At what biaxial strain in the (001) plane is the strain normal to the plane of CsPbF3 (cubic perovskite) -0.393 %, to within 0.090 %? We find out with MACE-MPA-0 calculations in MACE 0.3.16. Runs are possible only at -2, -1, +1 and +2 %.

We start at +2 % and get -0.843 %. With the value too low, the search turns to +1 %, because a crystal that is stretched in a plane usually gets thinner across it. The run gives -0.433 %. That is within the tolerance. The search ends after two runs.